The task is to find which of 11 crystals that contain gallium has a band gap of 0.65 eV, within 0.10 eV. The band gap is calculated one candidate at a time with r2SCAN in the unnamed code. Previous calculations provide the volume per atom of all candidates, as follows:

| candidate | volume per atom (Å³) |
|---|---|
| GaIn3As4 (Pmm2) | 26.962 |
| GaInSb2 (R3m) | 32.033 |
| Zr2Ti2Al3Ga (P2/m) | 17.576 |
| HfZnGa2N4 (I-42m) | 12.365 |
| Sc2GaN3 (P4/mmm) | 10.819 |
| Y6AlGaN8 (C2/m) | 13.178 |
| Lu2GaP3 (P-6m2) | 20.095 |
| GaAlN2 (C2/m) | 8.823 |
| AlGaIn2Se3S3 (P1) | 21.688 |
| GaAl3N4 (P6_3mc) | 10.646 |
| AlGa3Co4 (Im-3m) | 11.434 |

For crystals that contain gallium, earlier results suggest a trend: the volume per atom and the band gap tend to move in opposite directions, so those with a larger volume per atom mostly have a smaller band gap. This guides which one to pick. For the first run I took GaAl3N4, and the result is 4.15 eV. The value is too high. Going to a larger volume per atom leads to GaInSb2 at 32.033 Å³, which gives 0.00 eV. A linear estimate from the last two runs gives a volume per atom of roughly 28.683 Å³. The nearest crystal still available is GaIn3As4 (26.962 Å³), with a result of 0.17 eV. From a linear estimate based on the last two results, a volume per atom of about 12.644 Å³ is needed. Among the remaining crystals HfZnGa2N4, at 12.365 Å³, is nearest to that. It gives 2.60 eV. A straight line through the last two results puts the target at a volume per atom of about 24.079 Å³. Of the crystals left, AlGaIn2Se3S3 comes nearest (21.688 Å³), and it gives 0.75 eV. With 0.75 eV, AlGaIn2Se3S3 is close enough to 0.65 eV. That makes five runs altogether.